Runs with PBEsol in VASP are used to locate the thickness of a film with (110) faces at which the band gap of GaSb (zinc blende) equals 0.89 eV, within 0.03 eV. Available settings for the runs: 4.3, 8.6, 13 and 17.3 Å. No other values can be run.

The first calculation, at 17.3 Å, yields 0.36 eV. The starting setting was the end of the available range, and its value was too low. The search can move in one direction only. Next: 8.6 Å, giving 0.48 eV. Same direction, further: run at 4.3 Å, giving 0.90 eV. That meets the target 0.89 eV within tolerance. Search stopped after three runs.